At what thickness of a film with (10-10) faces is the minimum direct gap of ZnSe (wurtzite) equal to 1.700 eV, within 0.050 eV? We settle this with LDA calculations in SIESTA. Before these calculations, the crystal structures were relaxed with a different method, PBE. In this set of calculations, runs are possible at 3.5, 7, 10.5 and 14 Å and nowhere in between.

The first run, at 14 Å, gives 1.594 eV.

We started at the edge of the range and landed too low. From here the search can only go one way, so we try 10.5 Å. This gives 1.732 eV. This lands close enough to 1.700 eV, and we stop.